Finding the biaxial strain in the (001) plane that gives GaAs (zinc blende) a chosen minimum direct gap

For GaAs (zinc blende), the question is which biaxial strain in the (001) plane brings the minimum direct gap to 1.029 eV within 0.030 eV. Calculations with r2SCAN in VASP were used to find out. Only a fixed set of settings was available for the calculations, namely -3, -1.5, 0, +1.5 and +3 %, so the answer has to be one of these.

At 0 %, the first calculation gives 0.936 eV. This is too low, and one run does not show which way to go, so a second run was made at -1.5 %. It gives 1.010 eV. This is close enough to 1.029 eV to meet the tolerance, and so the search ended.